The runs below search for the isotropic strain that gives SiC (wurtzite) a minimum direct gap of 4.11 eV, allowing 0.01 eV either way. They were done with LDA in the unnamed plane-wave code. Calculations exist at -3, -2.4, -1.8, -1.2, -0.6 and 0 %. Settings in between were not run.

At 0 %, the first calculation gives 3.92 eV. The first run used a setting at one end of the available range, and its value came out too low. Only settings on one side of it remain, so the next run uses −0.6 %. It gives 3.96 eV. Following a straight line through the two most recent runs, the target would be met at roughly −2.85 %. At −3 %, the nearest setting, the result is 4.11 eV. Since this falls within the tolerance, the search is complete.